## Target ionisation energy in films with (010) faces: a candidate search

Which of 14 films with (010) faces has an ionisation energy of 5.501 eV, within 0.070 eV? This was determined by calculating the ionisation energy of one candidate at a time in the unnamed code with PBEsol.

From earlier calculations, mean nearest-neighbour distance is available for every candidate and is given in the table below.

```
candidate           crystal structure    film  mean nearest-neighbour distance (Å)
GaIn2AsP2(010)                     Cc   6.2 Å                                2.417
ZrTiPb2O6(010)                   Amm2  16.0 Å                                2.029
MgZnCdO3(010)                      Cm   5.0 Å                                1.926
Al2GaInSbAs3(010)                  Cm   8.3 Å                                2.489
Pb3SeS2(010)                     Immm   9.0 Å                                2.890
Na2In3AgS6(010)                  C2/m   5.7 Å                                2.555
Sc4AlN5(010)                     Immm   4.4 Å                                2.094
CdSiN2(010)                    Pna2_1  10.0 Å                                1.836
Cs3Rb3IBr2Cl3(010)               Cmm2   8.7 Å                                3.464
ZnCd3HgTe5(010)                    Cm   4.5 Å                                2.672
Al2GaIn3N6(010)                    Cm  10.0 Å                                1.926
Al3SbAsP(010)                      Cm   8.2 Å                                2.413
ScAl2InO6(010)                 P2_1/c   7.7 Å                                1.805
YS2(010)                         C2/m   6.4 Å                                2.467
```

Among films with (010) faces, ionisation energy mostly falls as mean nearest-neighbour distance rises according to earlier results. This trend was used to pick the next candidate.

Starting with ZnCd3HgTe5(010), a value of 5.289 eV is found. To bring the result up, Na2In3AgS6(010) was tried, having a smaller mean nearest-neighbour distance of 2.555 Å. It gives 4.091 eV. Against expectation from mean nearest-neighbour distance, the result for Na2In3AgS6(010) is further off. Thus mean nearest-neighbour distance is not all that counts, and the search proceeds. To bring the result up, ScAl2InO6(010) was tried, having a smaller mean nearest-neighbour distance of 1.805 Å. It gives 6.310 eV. The linear estimate based on the last two points gives a mean nearest-neighbour distance of about 2.078 Å. Among the candidates not yet calculated, Sc4AlN5(010) is closest at 2.094 Å. It gives 3.583 eV. Too low a value is obtained, so the search moves to a smaller mean nearest-neighbour distance. CdSiN2(010), at 1.836 Å, gives 5.733 eV. Too high a value is obtained, so the search moves to a larger mean nearest-neighbour distance. ZrTiPb2O6(010), at 2.029 Å, gives 5.475 eV. This crystal meets the tolerance and is the one that was looked for.